## Searching crystals of space group Cmc2_1 for the desired effective hole mass

The aim here is to find which of 8 crystals of space group Cmc2_1 has an effective hole mass of 0.6 mₑ within 0.1 mₑ, calculating the effective hole mass with LDA in VASP for one candidate at a time.

For each candidate, the minimum direct gap is already known from previous calculations and is shown below.

```
candidate,minimum direct gap (eV)
MgZn2O3,1.706
Si2N2O,4.952
Ba2InSbSe5,1.138
CsHgSbSe3,1.011
K2Se3,0.723
Li2SiO3,5.678
LuTaO4,3.707
Si3GeC2,1.360
```

Earlier results for crystals of space group Cmc2_1 show that those with a larger minimum direct gap mostly have a larger effective hole mass, and this guided the choice of candidates.

Li2SiO3 is taken first, and its effective hole mass comes to 2.3 mₑ. Being too high, the result leads to MgZn2O3, a candidate with a smaller minimum direct gap of 1.706 eV. Its calculation gives 0.8 mₑ. A linear estimate from the two latest results places the target near a minimum direct gap of 1.176 eV, so Ba2InSbSe5, whose minimum direct gap of 1.138 eV is the closest among those remaining, is next. It gives 0.5 mₑ. This is the crystal the search was looking for, so no further candidates were examined.